## Screening crystals with the cubic Laves structure for a chosen minimum optical phonon frequency

Which of 9 crystals with the cubic Laves structure has a minimum optical phonon frequency of 67.6 cm⁻¹, within 3.0 cm⁻¹? The search answers this by calculating one candidate at a time with MACE-MPA-0 in MACE.

Previous calculations provide the mean nearest-neighbour distance of all candidates. The table below lists them.

\begin{tabular}{lr}
\hline
candidate & mean nearest-neighbour distance (Å) \\
\hline
ZrCr2 & 2.6807 \\
NaAu2 & 2.9819 \\
CaPd2 & 2.8990 \\
CaRh2 & 2.8401 \\
HfTa2 & 2.9256 \\
HfMo2 & 2.8224 \\
ZrMo2 & 2.8436 \\
TiMo2 & 2.7558 \\
TaV2 & 2.6680 \\
\hline
\end{tabular}

The choice of candidates is guided by earlier results. For crystals with the cubic Laves structure, those with a larger mean nearest-neighbour distance mostly have a lower minimum optical phonon frequency.

The first run is for HfMo2. It gives 101.9 cm⁻¹. This is above the target. The next crystal is HfTa2, whose mean nearest-neighbour distance of 2.9256 Å is larger. It gives 61.8 cm⁻¹. The last two results define a straight line. It reaches the target at a mean nearest-neighbour distance of about 2.9107 Å. CaPd2 is nearest among those left, at 2.8990 Å, and it gives 66.8 cm⁻¹. The result matches the target of 67.6 cm⁻¹ within the tolerance. The search ends with this crystal.